Goal: among 12 films that contain sulfur, find one whose electron affinity is 4.643 eV within 0.060 eV. Calculations use HSE06 in VASP, one crystal at a time. Geometries were taken from an earlier relaxation with PBEsol. We already have the band gap of every candidate from earlier calculations. The table shows them.

| candidate | crystal structure | film | band gap (eV) |
|---|---|---|---|
| ZnCd2SeS2(100) | Imm2 | 4.1 Å | 3.214 |
| ZnS(110) | zinc blende | 5.7 Å | 3.388 |
| CdPb3S4(11-20) | R-3m | 10.2 Å | 1.151 |
| Pb6SeS5(10-10) | P-3m1 | 10.9 Å | 1.280 |
| ZnBe3Se2S2(11-20) | R3m | 9.0 Å | 2.977 |
| MgSnCS(11-20) | R3m | 5.7 Å | 0.709 |
| MgCdTeS(11-20) | R3m | 6.5 Å | 2.851 |
| PdSeS(010) | P2_1/c | 8.5 Å | 0.597 |
| MgZn2CdS4(11-20) | P3m1 | 9.8 Å | 3.574 |
| Ge4SnTe4S(11-20) | R3m | 6.3 Å | 0.763 |
| Cu2SnS3(010) | Cc | 11.4 Å | 0.967 |
| InS(001) | Pnnm | 7.9 Å | 2.034 |

For films that contain sulfur, those with a larger band gap mostly have a smaller electron affinity. We use this to choose the next candidate.

For MgCdTeS(11-20), the first candidate, the electron affinity is 3.431 eV. That falls short. A smaller band gap should help, so we take PdSeS(010) with 0.597 eV. It yields 4.685 eV. PdSeS(010) meets the target with 4.685 eV. The search took two runs.